## Status of the search among sheets that contain selenium for a wanted effective hole mass

The question is which of 10 sheets that contain selenium has an effective hole mass of 0.32 mₑ, within 0.03 mₑ. I answer it by calculating the candidates one after another with PBE+D3(BJ) in VASP 6.6.1. I start from earlier calculations, which give the minimum direct gap for every candidate:

\begin{tabular}{lrr}
\hline
candidate & form & minimum direct gap (eV) \\
\hline
ScSb3Te4Se2 & single layer & 1.033 \\
GeSn3Se7S & 2 layers & 0.430 \\
SnSb2Te2Se2 & single layer & 0.479 \\
SnSe2 & 4 layers & 0.862 \\
HfPt3Se5S3 & single layer & 0.762 \\
Ga2InSe2S & 2 layers & 1.484 \\
YInSe2S & single layer & 2.025 \\
PtSnSe3S & 2 layers & 1.037 \\
WSe2 & single layer & 1.670 \\
WMo2Se2S4 & 2 layers & 1.517 \\
\hline
\end{tabular}

To choose the next candidate, I relied on earlier results for sheets that contain selenium: in these, a larger minimum direct gap mostly comes with a larger effective hole mass.

Starting with PtSnSe3S, I get 0.41 mₑ for the effective hole mass. Since the result is too high, I moved to ScSb3Te4Se2, whose minimum direct gap is smaller at 1.033 eV. The result is 0.71 mₑ. Against the rule of thumb, ScSb3Te4Se2 took the result further from the target. The minimum direct gap is clearly not the only factor, and the search goes on. Since the result is too high, I moved to HfPt3Se5S3, whose minimum direct gap is smaller at 0.762 eV. The result is 0.30 mₑ. This crystal is the one that matches the target of 0.32 mₑ, so the search is complete.